# ZnS (wurtzite): locating a target phonon-limited electron mobility at 300 K along the stress as a function of strain along [0001] under uniaxial stress

This search addresses the strain along [0001] under uniaxial stress at which ZnS (wurtzite) attains a phonon-limited electron mobility at 300 K along the stress of 469.68 cm²/(V s) (tolerance 1.00 cm²/(V s)), using Quantum ESPRESSO 7.5 at the PBEsol level. Mobilities combine HSE06 bands (VASP) with GGA electron–phonon couplings (Quantum ESPRESSO). Calculations were restricted to -1, -0.5, 0, +0.5 and +1 %.

At +0.5 %, a value of 478.14 cm²/(V s) is obtained.

Since the value is too high and its dependence on the setting is not yet known, a run at +1 % is added, giving 478.29 cm²/(V s).

The last step went in the wrong direction, so 0 %, on the other side, is tried next, giving 473.22 cm²/(V s).

A linear estimate from the last two runs places the target near -0.70 %, so the closest available setting, -0.5 %, is used next and yields 469.21 cm²/(V s).

This result is within the tolerance, so the search was concluded.